**Tuning the volume per atom of K3Sb (Fm-3m) by biaxial strain in the (001) plane**

This entry seeks the biaxial strain in the (001) plane at which K3Sb (Fm-3m) has a volume per atom of 36.516 Å³. A deviation of 0.030 Å³ is accepted. The runs use WC in GPAW. Runs are available only at the following settings: -3, -2, -1 and 0 %.

At -3 % the result is 36.328 Å³. It is known that stretching a crystal usually gives it more volume. The value reached so far is too low. The next run therefore uses -2 %. Its result is 36.525 Å³. This value counts as a match for the target of 36.516 Å³. The search ends here.